**Which of the crystals that contain indium has the desired mean nearest-neighbour distance?**

Among 12 crystals that contain indium, I looked for one with a mean nearest-neighbour distance of 2.71 Å (within 0.03 Å), calculating candidates one by one with LDA in CP2K. The mean atomic mass is already known for all candidates:

```
candidate,structure,mean atomic mass (u)
Al5InAs6,C222,58.3
InBi2SbTe4S2,Pm,122.9
Ga4In4BiSb3As4,R3m,100.8
Sc2InN3,P3m1,41.1
InP,WC type,72.9
InBi,Immm,161.9
AlIn5AsPN4,Cm,63.6
Al2Ga3InP3N3,P31m,42.7
InN,wurtzite,64.4
In2CoNi,P4/mmm,86.8
Al2In2AsN3,Cm,50.1
GaInCu2Se4,I-4,78.4
```

For crystals that contain indium, previous results indicate that the mean atomic mass and the mean nearest-neighbour distance tend to rise together: where the mean atomic mass is higher, the mean nearest-neighbour distance is mostly larger as well. This informs the order of candidates.

For the first candidate, AlIn5AsPN4, the mean nearest-neighbour distance comes out as 2.14 Å. Since the result is below the target, I chose a crystal with a higher mean atomic mass, namely InBi2SbTe4S2 (122.9 u), which gave 2.86 Å. Draw a straight line through the last two points. It reaches the target at a mean atomic mass of roughly 110.5 u. Ga4In4BiSb3As4, at 100.8 u, is the closest match left. It gives 2.53 Å. After three runs, the search has not found a suitable crystal. The results and the guiding rule place the wanted mean atomic mass between 100.8 u and 122.9 u, yet no candidate left to try lies in that interval. The nearest value came from InBi2SbTe4S2, with 2.86 Å.